The goal here is to find the biaxial strain in the (11-20) plane at which BaGaGeH (P3m1) has a density of 5.08 g/cm³, within 0.02 g/cm³. We answer this with PBE, using GPAW. Keep in mind that the settings are fixed in advance. Only 0, +1.5, +3 and +4.5 % can be used.

We start at 0 %. This gives 5.33 g/cm³. To correct a value that is too high, we use the fact that stretching a crystal usually lowers its density. This leads to +3 %, and the run gives 5.08 g/cm³. With this result close enough to 5.08 g/cm³, the search ends after two runs.